This entry finds the strain along a shortest lattice vector under uniaxial stress at which the mean nearest-neighbour distance of B2PN (single layer) reaches 1.556 Å, within 0.001 Å. Calculations with PBE in Quantum ESPRESSO 7.5 supply each value. Only the settings -1.6, -0.8, 0, +0.8 and +1.6 % are available for this search.

The initial setting is 0 %, and the result is 1.563 Å. The current value is too high. It is known that stretching a crystal usually moves its atoms apart. This points the search to −0.8 %, and the run there gives 1.559 Å. A straight line through the last two runs reaches the target at about −1.40 %. The nearest available setting is −1.6 %, and it gives 1.556 Å. With this result inside the tolerance, the search concludes after three runs.

All runs appear below in the sequence in which they were carried out.

```
strain (%)  mean nearest-neighbour distance (Å)
0                                         1.563
−0.8                                      1.559
−1.6                                      1.556
```